Search among crystals of three elements for a crystal with the wanted elastic constant C12

Aim: find among 14 crystals of three elements one whose elastic constant C12 is 115.2 GPa, within 4.0 GPa. Candidates are run one by one with PET-OMat-S in UPET.

Earlier calculations give the following values of volume per atom for the candidates.

| candidate | structure | volume per atom (Å³) |
|---|---|---|
| Al2FeNi5 | I4/mmm | 11.450 |
| Si6SnC7 | R3m | 11.272 |
| MoSiGe | I4mm | 14.447 |
| Mn2CoNi | P4/mmm | 12.047 |
| SrPbP | P-6m2 | 29.826 |
| HfWB | P3m1 | 14.835 |
| CaCN2 | R-3m | 14.913 |
| Sc2Ta2Al3 | P6/mmm | 18.363 |
| Mn2Co5Pt3 | P3m1 | 12.595 |
| GaInP2 | P-4m2 | 23.560 |
| CrAgS2 | R3m | 18.505 |
| GaIn2Bi3 | I-4m2 | 38.161 |
| CsAlO2 | Fd-3m | 17.268 |
| Ta6NiGe2 | P-62m | 16.716 |

Previous results suggest that, for crystals of three elements, the elastic constant C12 is mostly lower where the volume per atom is larger. Candidates are picked with this in mind.

A first run on Mn2CoNi returns an elastic constant C12 of 147.6 GPa. That is too high, so a crystal with a larger volume per atom is next: Sc2Ta2Al3, whose volume per atom is 18.363 Å³. It gives 61.5 GPa. On a straight line through the last two results, the target would lie at a volume per atom of roughly 14.424 Å³. Among the remaining candidates MoSiGe comes closest, with 14.447 Å³. It gives 112.5 GPa. This crystal is the one sought, and the search ends.